It is to be determined at which volume per atom a pressure of -0.8 GPa ± 0.4 GPa is obtained for Cd (fcc). revPBE calculations are run in VASP for this. Runs may be carried out at 21.096, 21.827, 23.014, 23.974, 24.932, 25.891 and 26.85 Å³, and at no other settings.

A starting run at 26.85 Å³ yields -2.6 GPa. Because a smaller volume means a higher pressure, a value that is too low indicates on which side the next setting should lie. The setting 24.932 Å³ was taken and yielded -1.1 GPa. The result lies close enough to the target, and no further runs are needed. In total, two runs were made.